### The minimum direct gap of crystals that contain boron and the search for a target value

We searched 13 crystals that contain boron for one with a minimum direct gap of 1.54 eV, within 0.10 eV. Each candidate was calculated in turn with optB88-vdW in SIESTA 5.4.2. Earlier calculations provide the volume per atom for all candidates. The table lists them.

```
candidate  structure  volume per atom (Å³)
InBN2            R3m                 10.93
Al3B5N8         Imm2                 10.47
GaBPN           P3m1                 12.23
B6AsP5            Cm                 12.48
B2PN           P-4m2                  8.95
GaB2As3         P3m1                 17.46
GaBAsP           R3m                 17.78
B7Sb3P4          R3m                 14.97
BN         rock salt                  5.49
GaBN2            R3m                  8.90
AlBPN           P3m1                 11.83
AlB2N3          Fmm2                 10.11
InBSbP           R3m                 22.78
```

Among crystals that contain boron, a larger volume per atom mostly goes with a smaller minimum direct gap, according to earlier results. This trend guided the search.

1. Al3B5N8 was calculated first. It gives 1.99 eV.
2. To lower the result, we chose AlBPN, whose volume per atom is larger (11.83 Å³). This gives 1.50 eV.

Its value matches 1.54 eV within the tolerance, so this crystal is the one we looked for.